A search of crystals that contain zinc for a specified formation energy

Which of 17 crystals that contain zinc has a formation energy of -1.11 eV/atom, within 0.09 eV/atom? We calculated the formation energy with vdW-DF2 in SIESTA 5.4.2, one candidate at a time. Earlier calculations provide the mean nearest-neighbour distance for all candidates, as summarised below.

| candidate | mean nearest-neighbour distance (Å) |
|---|---|
| Zn3CdSe2S2 (P3m1) | 2.491 |
| Zn2As2O7 (C2/m) | 1.816 |
| Mg3Zn5O8 (Amm2) | 1.999 |
| MgZn3Se2S2 (P3m1) | 2.474 |
| Zn3HgSe2S2 (P3m1) | 2.489 |
| Mg2Zn3O5 (R3m) | 2.025 |
| Ti4ZnGeC2 (P-6m2) | 2.337 |
| Mg3Zn5O8 (Cm) | 1.996 |
| RbKZn2F6 (Fm-3m) | 2.278 |
| Li2ZnCdF6 (R3) | 1.996 |
| ZnO (zinc blende) | 2.039 |
| Mg3Zn5O8 (Pm) | 1.999 |
| Ti4ZnSiC2 (P-6m2) | 2.323 |
| Ta2Zn2O7 (C2/m) | 1.913 |
| Ca3ZnO4 (P-43m) | 2.173 |
| Ca2ZnCdO4 (P-42m) | 2.154 |
| Ti4ZnGaC2 (P-6m2) | 2.344 |

Earlier results for crystals that contain zinc show that those with a larger mean nearest-neighbour distance mostly have a higher formation energy. This trend was used to guide the choice among the candidates.

For Ca3ZnO4, the first candidate, the calculation yields -2.88 eV/atom.

To raise the result, we selected a crystal with a larger mean nearest-neighbour distance: Zn3CdSe2S2, at 2.491 Å. Its calculation yields -0.90 eV/atom.

A straight line through the two most recent results meets the target at a mean nearest-neighbour distance near 2.457 Å. The nearest remaining candidate, MgZn3Se2S2 with 2.474 Å, gives -1.13 eV/atom.

This agrees with the target of -1.11 eV/atom within the tolerance, so this crystal is the one sought, identified after three runs.